Tuning the lattice parameter a of HfSnSe2S2 (Pm) by pressure

The goal is a lattice parameter a of 5.89 Å for HfSnSe2S2 (Pm), within 0.03 Å. We vary the pressure and calculate with PBE+D3(BJ) in VASP 6.6.1. Calculations are available only at 0, 1, 2, 3 and 4 GPa.

We start at 2 GPa. This gives 5.72 Å. The current result is too low. It is known that pressure usually shortens the lattice parameters. The search therefore moves to 1 GPa, which gives 5.81 Å. A straight line through the last two points meets the target near 0.1 GPa. We take 0 GPa, the nearest setting, which gives 5.94 Å. No setting meets the tolerance. The target of 5.89 Å lies between the results for 0 GPa and 1 GPa, two neighbouring settings. The closer one is 0 GPa, with 5.94 Å. A straight line between the two results reaches the target near 0.4 GPa.